To find out which biaxial strain in the (10-10) plane gives CaCdF4 (R-3m) a band gap of 4.16 eV, within 0.01 eV, we carry out a series of PBE calculations in Quantum ESPRESSO 7.5. Calculations are available only at the following settings: 0, +0.75, +1.5 and +2.25 %.

A first calculation at 0 % yields 4.22 eV. Starting at the limit of the range, the first run gave too high a value. The remaining settings all lie on one side of it. Of these, +0.75 % comes next. Its run gives 4.18 eV. Continuing in the same direction to +1.5 % gives 4.13 eV, as the previous step had not gone far enough. No available setting reaches the target of 4.16 eV within the tolerance. The neighbouring settings +0.75 % and +1.5 % give results on either side of the target, but both fall outside it. The closest is +0.75 %, with 4.18 eV. A straight line between the two results would reach the target at about +1.05 %.